Finding the strain along [100] under uniaxial stress that gives HfO2 (rutile) a target maximum zone-centre phonon frequency without LO shift

This page tracks a search for the strain along [100] under uniaxial stress that brings the maximum zone-centre phonon frequency without LO shift of HfO2 (rutile) to 789.43 cm⁻¹ within 0.70 cm⁻¹, with each run done in VASP at the PBEsol level. The settings open to us are 0, +1.2, +2.4 and +3.6 %, and no runs are possible in between.

A first run at 0 % comes out at 798.83 cm⁻¹.

The first run used the setting at the very end of the range, and its result came out too high. That leaves only the settings on one side of it, so the next run used +2.4 %, which gave 789.56 cm⁻¹.

The result is within the tolerance, which completes the search after two runs.